Among 11 crystals of three elements, we looked for a crystal whose density came to 4.658 g/cm³, to within 0.200 g/cm³, running PET-OMat-S in UPET 0.3.1 for one candidate at a time. We already had the mean atomic mass for each candidate, as the table below shows.

| candidate | mean atomic mass (u) |
|---|---|
| YAlN2 (P-3m1) | 36 |
| Cd2AsI (P-6m2) | 107 |
| GaInAs2 (P-4m2) | 84 |
| V2MnSi (Heusler) | 46 |
| TaSi7C8 (R3m) | 30 |
| AlFe3O6 (R3) | 29 |
| Ni2CuSb (Heusler) | 76 |
| Zn4SeS3 (Pm) | 55 |
| InAuSn (half-Heusler) | 144 |
| In4Ni3Pt (R3) | 104 |
| MgCuSe2 (R3m) | 61 |

For crystals of three elements, earlier results suggested that when the mean atomic mass was higher, the density was mostly higher too. That steered the choice. First up was V2MnSi. Its density was 6.130 g/cm³. That was too high, so the next crystal had a lower mean atomic mass. It was AlFe3O6, with 29 u, and it gave 4.780 g/cm³. That matched 4.658 g/cm³, which made this the crystal we had been after.